The aim is to identify, among 8 crystals that contain gallium, a crystal whose effective hole mass is 0.9 mₑ within 0.1 mₑ. Calculations with MS2 in VASP are performed on one candidate at a time. Structural relaxation preceded these calculations and was performed with r2SCAN. Previous calculations have established the minimum direct gap of each candidate, and these values are summarized in the table.

\begin{tabular}{lrr}
\hline
candidate & structure & minimum direct gap (eV) \\
\hline
AlGa2In2P5 & R3m & 1.3 \\
Ga2BAsP2 & I-4m2 & 0.9 \\
MgAl2Ga2CdO8 & Imm2 & 3.1 \\
AlGa2As2P & Cm & 1.8 \\
Al3Ga3Sb4As2 & Cm & 0.7 \\
AlGa2SbAs2 & Cm & 1.0 \\
Ga2BiSe4 & P4/nnc & 2.3 \\
YScGaN3 & C2/m & 1.3 \\
\hline
\end{tabular}

The choice of candidates rests on earlier findings for crystals that contain gallium, according to which their minimum direct gaps and effective hole masses mostly increase together.

For YScGaN3, the first candidate, the effective hole mass is found to be 0.5 mₑ.

Because this value is below the target, the next calculation concerns AlGa2As2P, whose minimum direct gap is larger, at 1.8 eV. It returns 0.2 mₑ.

Against the expectation from the rule of thumb, AlGa2As2P gives a value further from the target. The minimum direct gap is therefore not the sole factor, and the search proceeds. As the result is too low, Ga2BiSe4 is chosen next, its minimum direct gap of 2.3 eV being larger. It produces 0.9 mₑ.

The result matches the target of 0.9 mₑ, so this crystal is the one sought, found after three runs.